A chosen volume per atom for ZrGe2N4 (R3m), reached by varying the strain along [0001] under uniaxial stress

We look for the strain along [0001] under uniaxial stress that brings the volume per atom of ZrGe2N4 (R3m) to 11.39 Å³ (tolerance 0.01 Å³), calculating with PBEsol in GPAW. The choice is limited to -1.5, 0, +1.5 and +3 %. Settings in between can't be run.

At 0 %, the result is 11.30 Å³. We are too low at the moment. Since stretching a crystal usually gives it more volume, +3 % is the sensible next step. It comes out at 11.48 Å³.

A linear estimate from the last two points puts the target near +1.5 %. We run the closest available setting, +1.5 %, and get 11.39 Å³. This meets the target, and we stop.